Adjustment of share of Ge replaced by C to reach the required lattice parameter a of SiGe (zinc blende)

The task is to determine the share of Ge replaced by C that brings the lattice parameter a of SiGe (zinc blende) to 5.614 Å within 0.007 Å. All runs use PBE in CP2K 2026.2. The accessible settings are limited to 0, 3.7, 6.25 and 12.5 %.

At 12.5 %, the first result is 5.464 Å. The extreme setting used first gave a value below the target, so the search continues on one side only, with 6.25 %. The result is 5.531 Å.

Correct direction, insufficient step. Next: 3.7 %. Result: 5.567 Å. Drawing a straight line through the last two points puts the target near 0.4 %. The run at 0 %, the closest available setting, gives 5.613 Å. The result meets the target of 5.614 Å within tolerance. The search ends after four runs.